For 10 crystals of space group P-6m2, the maximum zone-centre phonon frequency without LO shift is computed candidate by candidate with PBEsol in VASP until one reaches 203.55 cm⁻¹ within 20.00 cm⁻¹. The mean nearest-neighbour distance of the candidates, known from previous calculations, is listed below.

```
candidate   mean nearest-neighbour distance (Å)
TiWC2                                    2.0680
BaAlGe                                   2.8551
KSr2AsBr2                                3.1714
BaAlSn                                   3.0040
BaAlPb                                   3.0548
MgPbSeS                                  2.7980
PtRu9                                    2.6182
ScBN2                                    1.9155
RbSr2AsBr2                               3.2143
Pt2SbAs                                  2.6774
```

Candidates are ordered using a trend found earlier for crystals of space group P-6m2, in which a larger mean nearest-neighbour distance mostly goes with a lower maximum zone-centre phonon frequency without LO shift.

The search starts with BaAlPb: 275.99 cm⁻¹.

Since the result is too high, the next candidate has a larger mean nearest-neighbour distance. KSr2AsBr2, with 3.1714 Å, gives 186.84 cm⁻¹.

As this result lies within tolerance of the target value, this crystal is the one sought.